A target mean nearest-neighbour distance among crystals of space group R3m that contain sulfur

The search covers 8 crystals of space group R3m that contain sulfur and seeks a mean nearest-neighbour distance of 2.5350 Å, within 0.0080 Å. Each step is one Stillinger-Weber calculation in LAMMPS 22 Jul 2025. Each candidate's mean atomic mass, known in advance, is given below.

```
candidate      mean atomic mass (u)
ZnCd4Te3S2                     96.2
Cd5SeS4                        76.9
Zn5SeS4                        53.4
CdHg3S4                       105.3
Zn8Hg2Te4SeS5                  83.7
Cd4Hg4TeSe4S3                 112.0
Hg5SeS4                       121.0
Zn5Hg2SeS6                     71.4
```

Guide: among crystals of space group R3m that contain sulfur, earlier results link a higher mean atomic mass with a larger mean nearest-neighbour distance in most cases. For Zn8Hg2Te4SeS5, the first candidate, the mean nearest-neighbour distance is 2.4615 Å. Too low, so next a crystal with a higher mean atomic mass: CdHg3S4, at 105.3 u. It gives 2.5326 Å. This is the crystal sought, and the search stops here after two runs.